Finding a target formation energy among crystals with the rock-salt structure

The task: find, among 8 crystals with the rock-salt structure, one with a formation energy of -2.3204 eV/atom, to within 0.0600 eV/atom. Each candidate is calculated separately with r2SCAN+D4 in VASP.

From earlier calculations, the volume per atom of each candidate is known:

```
candidate,volume per atom (Å³)
LiCl,16.4
CdS,20.1
LuS,19.0
CdSe,22.7
LuTe,26.9
NaI,32.9
LuN,13.1
LuSe,21.7
```

Among crystals with the rock-salt structure, earlier results link volume per atom and formation energy: those with a larger volume per atom mostly have a higher formation energy. This helps us pick.

First candidate: LuS. Result: -2.2134 eV/atom.

This is too high. So the next crystal should have a smaller volume per atom. We take LiCl, with volume per atom 16.4 Å³. It gives -2.1249 eV/atom.

The result for LiCl moved away from the target. This goes against the rule of thumb. So volume per atom is not all that counts. The search goes on. Since the result is too high, we choose a crystal with a smaller volume per atom. This is LuN, at 13.1 Å³. Its result is -2.3045 eV/atom.

So the search ends with this crystal, close enough to -2.3204 eV/atom.